Among 12 films with (100) faces, I look for one whose work function is 4.62 eV within 0.03 eV. Each candidate gets its own PBEsol calculation in GPAW 26.7.0. I list below the known mean nearest-neighbour distance of the candidates, as obtained in earlier calculations.

| candidate | crystal structure | film | mean nearest-neighbour distance (Å) |
|---|---|---|---|
| Ni2CuSn(100) | Ama2 | 4.2 Å | 2.485 |
| V2AlGa4(100) | – | 9 Å, Al at the surface | 2.585 |
| AlFe2B2(100) | Cmmm | 7.2 Å | 1.981 |
| Si3Sn2C(100) | Imm2 | 11.2 Å | 2.141 |
| TiGe2(100) | Fddd | 3.8 Å | 2.522 |
| Mn3BP2(100) | – | 8 Å, B at the surface | 2.150 |
| InCuAg2(100) | I-4m2 | 8.1 Å | 2.747 |
| FeB2(100) | Pnma | 9.6 Å | 1.804 |
| TaNbP2(100) | Imm2 | 5.0 Å | 2.441 |
| Ga3Sb2As(100) | Imm2 | 6.3 Å | 2.527 |
| AlGa4As5(100) | I-4 | 4.5 Å | 2.490 |
| CuSbS2(100) | Pmn2_1 | 5.8 Å | 2.365 |

For films with (100) faces, earlier results link a larger mean nearest-neighbour distance to a lower value of work function in most cases. I pick candidates with this in mind. For TiGe2(100), the first candidate, the work function comes out as 4.06 eV. The result is below the target. Next is Si3Sn2C(100), with a smaller mean nearest-neighbour distance of 2.141 Å, which gives 4.64 eV. This crystal meets the target, and I end the search.